Here we want to know what biaxial strain in the (001) plane brings the minimum direct gap of TiO2 (I4_1/amd) to 2.98 eV, within a tolerance of 0.01 eV. Each step is a calculation with r2SCAN using VASP. You cannot pick any value you like here. Runs are possible at -3, -2, -1 and 0 %, and at no other settings.

As a first run, we take 0 %. This gives 2.82 eV. At this point the search has one direction open: the first run used an end setting and its value was too low. So −1 % is next, and it gives 2.89 eV.

From the last two runs, a linear estimate puts the target at roughly −2.3 %. We take −2 %, the nearest available setting, and obtain 2.98 eV. Since this lies within the tolerance, no further runs are needed.